GeSnO2 (P4/nmm): finding the biaxial strain in the (001) plane that gives the wanted band gap

The question is at which biaxial strain in the (001) plane the band gap of GeSnO2 (P4/nmm) reaches 1.677 eV, within 0.020 eV. I answered it with calculations using HSE06@PBE in GPAW. All calculations start from structures already relaxed with rVV10. As for the grid, it covers -1.5, -0.75, 0, +0.75 and +1.5 % and nothing in between, since no other settings could be run.

At 0 %, the first calculation comes out at 1.756 eV.

That is too high, and one run doesn't show which way to go, so the second run is at +0.75 %. It gives 1.835 eV.

The last two results, joined by a straight line, hit the target at roughly -0.75 %. So next is -0.75 %, giving 1.669 eV.

That is within tolerance of the target, so the search stops here.